# Tuning the density of Si4Sn (Cm) by biaxial strain in the (001) plane

Using VASP with PBEsol, we searched for the biaxial strain in the (001) plane that brought the density of Si4Sn (Cm) to 3.458 g/cm³, within a tolerance of 0.010 g/cm³. Only the settings -2.4, -1.2, 0, +1.2 and +2.4 % were available for the calculations.

The starting point was 0 %, with a result of 3.391 g/cm³.

It is known that stretching a crystal usually lowers its density. As the current value was too low, -1.2 % was tried next and yielded 3.453 g/cm³. With this value within the tolerance, the search ended.